The problem is to find the strain along [100] under uniaxial stress at which the density of LaYAl2O6 (Imm2) reaches 5.924 g/cm³, within 0.005 g/cm³. Calculations with r2SCAN in VASP 6.6.1 are used to answer it. The search is restricted to the settings at which runs can be performed, namely -1.6, -0.8, 0, +0.8 and +1.6 %.

At -1.6 %, the initial run gives 6.008 g/cm³. Because stretching a crystal usually lowers its density, a result that is too high tells us on which side of the current setting to look. The next run uses 0 % and yields 5.954 g/cm³. From a linear estimate based on the last two runs, the target should be reached at about +0.89 %. The run at +0.8 %, the nearest possible setting, gives 5.926 g/cm³. This lies within the tolerance of the target, and the search ends here after three runs.